# Picking one of the crystals that contain silicon by its band gap

We have 15 crystals that contain silicon. We want one with a band gap of 3.411 eV, give or take 0.300 eV. Each candidate is calculated separately with HSE06 in Quantum ESPRESSO 7.5. One point on the geometry. The structures come from an earlier relaxation with r2SCAN. The mean atomic mass is available for all candidates. Here are the values:

```
candidate             mean atomic mass (u)
WSi2 (P6_222)                        80.00
SiC (P6_3mc)                         20.05
MgSiO3 (R3c)                         20.08
Ca2Ag3AuSi2S8 (P2)                   57.09
SiO2 (P6_222)                        20.03
MgSiP2 (I-42d)                       28.58
HfSi3C4 (Amm2)                       38.85
VCoSi (half-Heusler)                 45.99
CrSi2 (P6_222)                       36.06
Hf3Si3N8 (R3)                        52.27
Al2SiO5 (P-1)                        20.26
HfTiSi2S8 (I-4m2)                    44.92
TiSi2C3 (P3m1)                       23.34
VIrSi (half-Heusler)                 90.42
TiSi3C4 (Amm2)                       22.52
```

Earlier results give us a hint for crystals that contain silicon. Those with a higher mean atomic mass mostly have a smaller band gap. We let this guide the choice.

1. The first candidate is HfTiSi2S8. Its band gap comes out at 1.808 eV.
2. The value is below the target. Next comes a crystal with a lower mean atomic mass: MgSiP2, at 28.58 u. Its result is 2.026 eV.
3. Below target. We go to SiO2, with its lower mean atomic mass of 20.03 u, and get 7.504 eV.
4. The last two results define a straight line. That line reaches the target near a mean atomic mass of 26.42 u. So we take TiSi2C3, at 23.34 u, and get 1.969 eV.
5. Too low. We move to SiC, whose mean atomic mass is lower at 20.05 u. That gives 3.221 eV.

This meets 3.411 eV within the tolerance. So the search has found its crystal.